# Density of crystals that contain oxygen: search for a set value

Question: which of the 10 crystals that contain oxygen has a density of 2.4 g/cm³, within 0.2 g/cm³? The density is calculated with MACE-MPA-0 in MACE, one candidate at a time.

Already available for all candidates is the mean atomic mass:

```
candidate	mean atomic mass (u)
AlP3O9 (Cc)	20
NaIO4 (F-43m)	36
Na2AlInSi4O12 (C2)	25
SiCO4 (P321)	17
Hf2SiGeO8 (Cmm2)	49
SiGe3O8 (Cmmm)	31
GeO (rock salt)	44
SrCaAl2O6 (P4/mmm)	28
Ba2TiPbO6 (P4/mmm)	63
GaIn3Cu4O8 (P-3m1)	50
```

In earlier results for crystals that contain oxygen, the density is mostly higher where the mean atomic mass is higher. This is used to select among the candidates.

First candidate: SiGe3O8, with a density of 5.6 g/cm³.

The result exceeds the target. Next: SiCO4, whose mean atomic mass is lower (17 u). Result: 2.5 g/cm³.

This crystal is the one sought, and the search ends.